Which of the crystals that contain oxygen reaches the wanted Debye temperature

Which of 13 crystals that contain oxygen has a Debye temperature of 403 K, within 20 K? The candidates were calculated one at a time with r2SCAN in the unnamed plane-wave code to answer this. Previous calculations supply the volume per atom for all candidates, listed in the table that follows.

<table>
<tr><th>candidate</th><th>structure</th><th>volume per atom (Å³)</th></tr>
<tr><td>CaWO4</td><td>I4_1/amd</td><td>15.0</td></tr>
<tr><td>ScGa11Ge6O30</td><td>P1</td><td>11.2</td></tr>
<tr><td>ScAsO4</td><td>I-4</td><td>22.5</td></tr>
<tr><td>Al2MoO6</td><td>P4_2/mnm</td><td>9.6</td></tr>
<tr><td>La2MnZnO6</td><td>R-3</td><td>11.8</td></tr>
<tr><td>MgZr4ZnO10</td><td>Amm2</td><td>13.5</td></tr>
<tr><td>Al4SiSnO10</td><td>Amm2</td><td>10.1</td></tr>
<tr><td>BaSrZrTiO6</td><td>I-4</td><td>13.4</td></tr>
<tr><td>LaTaO4</td><td>P2/c</td><td>13.8</td></tr>
<tr><td>ZrTiPb2O6</td><td>P4/mmm</td><td>13.3</td></tr>
<tr><td>Sr2LiRuO6</td><td>I4/m</td><td>11.9</td></tr>
<tr><td>Sc7Ga5Ge6O30</td><td>P1</td><td>12.0</td></tr>
<tr><td>CrReO4</td><td>P-43m</td><td>14.0</td></tr>
</table>

Among crystals that contain oxygen, a larger volume per atom has mostly gone along with a lower Debye temperature in earlier results, which served as a guide in this search.

The search begins with BaSrZrTiO6, which gives a Debye temperature of 579 K. To bring the value down, the search moves to a larger volume per atom and takes CaWO4 (15.0 Å³), which gives 319 K. A linear estimate based on the last two results suggests a volume per atom of about 14.5 Å³. The nearest remaining candidate is CrReO4, at 14.0 Å³, with a result of 222 K. Contrary to the rule of thumb, CrReO4 takes the value further from the target, which shows that the volume per atom does not decide everything, and the search continues. To raise the value, the search moves to a smaller volume per atom and takes MgZr4ZnO10 (13.5 Å³), which gives 489 K. Since the result lies above the target, the next candidate has a larger volume per atom. It is LaTaO4, at 13.8 Å³, and it gives 398 K. The value is close enough to 403 K to identify this crystal as the one sought, after five runs.